## Which of the crystals of space group Fm-3m that contain tungsten has the desired product of resistivity and mean free path?

Calculations with PBE in VASP are used to identify which of 11 crystals of space group Fm-3m that contain tungsten reaches a product of resistivity and mean free path of 10.874 ×10⁻¹⁶ Ω m², within 0.200 ×10⁻¹⁶ Ω m². The candidates are treated one at a time. Previous calculations have established the volume per atom of all the candidates, which are summarised in the table below.

| candidate | volume per atom (Å³) |
|---|---|
| In3W | 21.70 |
| W3Mo | 16.06 |
| CrW3 | 15.12 |
| InW3 | 17.15 |
| NbW3 | 16.53 |
| Au3W | 17.29 |
| K3W | 40.16 |
| Nb3W | 17.46 |
| AuW3 | 16.59 |
| WMo3 | 15.90 |
| KW3 | 18.05 |

For crystals of space group Fm-3m that contain tungsten, earlier work suggests a general tendency: where the volume per atom is larger, the product of resistivity and mean free path is mostly larger as well. The search makes use of this.

For Au3W, the first crystal examined, the result is 12.893 ×10⁻¹⁶ Ω m². Too high, then. Moving to a smaller volume per atom leads to CrW3 (15.12 Å³), for which the calculation returns 9.112 ×10⁻¹⁶ Ω m². A linear estimate from the last two results gives a volume per atom of about 16.13 Å³. W3Mo is nearest among those left. Its volume per atom is 16.06 Å³, and it gives 8.382 ×10⁻¹⁶ Ω m². The result for W3Mo moved away from the target, against the rule of thumb, so the volume per atom is evidently not all that counts. The search continues. Since the value is too low, the next candidate should have a larger volume per atom. InW3, with 17.15 Å³, gives 10.751 ×10⁻¹⁶ Ω m². That matches the target of 10.874 ×10⁻¹⁶ Ω m², so this crystal is the one being looked for.